Finding the biaxial strain in the (0001) plane that gives Al3Ga2BN6 (P31m) a desired minimum direct gap

At which biaxial strain in the (0001) plane does the minimum direct gap of Al3Ga2BN6 (P31m) come to 4.05 eV, within a tolerance of 0.03 eV? To answer this, a series of SCAN calculations was run in VASP 6.6.1. The geometries were not relaxed anew here, but taken from an earlier relaxation with PBEsol. Calculations are available only at -2, -1, 0, +1 and +2 %, so the answer can be given only in terms of these settings.

The search begins at 0 %, where the calculation yields 3.83 eV. Since the result is too low and the direction of change is not yet known, a second run is carried out at -2 %, which yields 4.06 eV. This lies within the tolerance of the target, and the search therefore ends here.